**Tuning the density of TiSiO4 (Cmmm) through the biaxial strain in the (010) plane**

Using SIESTA 5.4.2 with PBE, runs at several settings were made to find the biaxial strain in the (010) plane at which the density of TiSiO4 (Cmmm) is 4.24 g/cm³, within 0.01 g/cm³. Only the settings -2.25, -1.5, -0.75 and 0 % were available for the runs.

Starting at -0.75 %, the calculation returns 4.18 g/cm³. It is known that stretching a crystal usually lowers its density. As the current value was too low, this pointed towards -2.25 %, and that run returned 4.30 g/cm³. A linear estimate from the last two runs puts the target near -1.50 %, so I chose the nearest available setting, -1.5 %, where the result is 4.24 g/cm³. This meets the target of 4.24 g/cm³ within the tolerance, which brought the search to an end.